The task is to find the pressure at which SnPbSeS (R3m) has a mean nearest-neighbour distance of 2.8767 Å, to within 0.0020 Å. Calculations with PBEsol, performed in VASP, provide the answer. Calculations can be carried out only at the following settings: 0, 1, 2 and 3 GPa.

The run at 2 GPa serves as a starting point and gives 2.8926 Å.
Because the current value is too high and pressure usually brings the atoms closer together, the setting is moved accordingly. The run at 3 GPa gives 2.8778 Å.
This agrees with the target of 2.8767 Å within the tolerance, which concludes the search after two runs.